The target is a lattice parameter a of 3.1468 Å for Zr2HfNb2N5 (R3m), with a tolerance of 0.0030 Å. The setting to be varied is the pressure. All runs use r2SCAN in the unnamed code. Only the settings 0, 4, 8, 12 and 16 GPa can be computed. Values between them are not available.

At 8 GPa, the starting point, the value is 3.1578 Å.

So far the result is too high. It is known that pressure usually shortens the lattice parameters. The search therefore moves to 12 GPa. The value there is 3.1448 Å.

This lies within the tolerance of the target, so the search ends.